This section searches 12 films with (11-20) faces for one with an ionisation energy of 5.404 eV. A deviation of 0.090 eV is allowed. Each candidate is calculated separately with LDA in Quantum ESPRESSO.

We begin with known values. The following table gives the band gap of each candidate from earlier calculations.

| candidate | crystal structure | film | band gap (eV) |
|---|---|---|---|
| Y3C2Br(11-20) | P-3m1 | 7.2 Å | 0.4 |
| Hg2TeSe(11-20) | P3m1 | 4.4 Å | 1.4 |
| Al2In3AsP4(11-20) | R3m | 6.1 Å | 0.5 |
| AlGaO3(11-20) | R3c | 4.9 Å | 2.1 |
| Al2SbAs(11-20) | R3m | 10.4 Å | 0.5 |
| CsICl2(11-20) | R-3m | 15.0 Å | 2.0 |
| Si2GeC(11-20) | P3m1 | 3.4 Å | 0.6 |
| ZnCdO2(11-20) | R3m | 10.0 Å | 0.7 |
| Ga2InSbAs2(11-20) | P3m1 | 8.4 Å | 0.8 |
| MgZn2O3(11-20) | P3m1 | 9.6 Å | 1.7 |
| Al3GaAsP3(11-20) | R3m | 5.8 Å | 0.3 |
| VTl2CS(11-20) | P-6m2 | 3.4 Å | 0.2 |

Among films with (11-20) faces, a larger band gap mostly goes with a higher ionisation energy. This is known from earlier results. It helps us choose the next candidate.

The first crystal to be calculated is AlGaO3(11-20). It gives 7.111 eV.

The last result is above the target. So I looked for a smaller band gap. Ga2InSbAs2(11-20) has a band gap of 0.8 eV and gives 4.950 eV.

This result is too low. So the next candidate should have a larger band gap. I chose Hg2TeSe(11-20), with a band gap of 1.4 eV. It gives 5.415 eV.

This crystal meets the target. No further candidates need to be checked.